Finding the pressure that gives Sr3BiAs (Pm-3m) a target density

The question is at which pressure the density of Sr3BiAs (Pm-3m) reaches 5.07 g/cm³, within 0.03 g/cm³. This is answered by calculations with r2SCAN in VASP 6.6.1. Only a fixed set of settings can be used for the runs, namely 0, 1.5, 3 and 4.5 GPa.

A first calculation was made at 1.5 GPa, giving 4.73 g/cm³.
The value so far is too low. Since pressure raises the density, the next run uses 3 GPa, which gives 4.91 g/cm³.
A straight line through the last two runs reaches the target at about 4.3 GPa. The nearest available setting is 4.5 GPa, which gives 5.07 g/cm³.
With this, the tolerance is satisfied and the search was stopped.